The biaxial strain in the (010) plane is sought at which BaSn2PbO6 (Pmm2) has a band gap of 1.238 eV, within 0.030 eV, using calculations with PBEsol in CP2K. Structural relaxation had been carried out separately, with r2SCAN. Calculations are available only at -4.5, -3, -1.5 and 0 %.

The initial run at 0 % yields 0.798 eV. The value from the first run, made at an extreme setting, lies below the target. With the search thus confined to one side, -3 % follows and gives 1.226 eV. With this value inside the tolerance, no further runs are needed.